Using SevenNet 0.13.0 with SevenNet-l3i5, we search for the strain along [110] under uniaxial stress at which the uniaxial stress of Cu7Ir (P4/mmm) equals -2.21 GPa, allowing 0.20 GPa. Runs can be performed at -1.5, -0.75, +0.75 and +1.5 %, but not at any intermediate setting.

We start at +0.75 %, which gives 0.86 GPa. Given that more stretching needs more tensile stress, we step from a result that is too high to -0.75 %. There we find -1.01 GPa. The last two runs suggest, on a straight line, a setting of about -1.71 %. We use -1.5 % and get -2.16 GPa. That result meets the target of -2.21 GPa within the tolerance, and we stop after three runs.